## Screening crystals of space group P4/mmm that contain sulfur for a wanted value of the Young's modulus

The Young's modulus is to be calculated with PBEsol in SIESTA, one crystal at a time, until one of 10 crystals of space group P4/mmm that contain sulfur is found with a value of 85 GPa, within 3 GPa. The volume per atom of each candidate is known from earlier calculations and is listed in the table below.

| candidate | volume per atom (Å³) |
|---|---|
| Pb2TeS | 30.38 |
| Sn2SeS | 25.67 |
| CaHfSO2 | 16.67 |
| BaNa4S2Cl2 | 29.51 |
| Cd2TeS | 23.75 |
| Sn2TeS | 28.23 |
| Pb2SeS | 27.64 |
| SnPbSO2 | 17.33 |
| Ge2SeS | 20.98 |
| Mg2TeS | 22.32 |

A guide for the search comes from earlier results for crystals of space group P4/mmm that contain sulfur. Within this group, a larger volume per atom mostly goes with a lower Young's modulus.

Candidate 1 is Sn2TeS, giving 76 GPa.

The value is too low. We move to a smaller volume per atom and take Pb2SeS (27.64 Å³), which gives 78 GPa.

Since the value is too low, the next crystal should have a smaller volume per atom. The choice is Cd2TeS, at 23.75 Å³, and it yields 83 GPa.

That is within the tolerance, so this is the crystal the search was meant to find.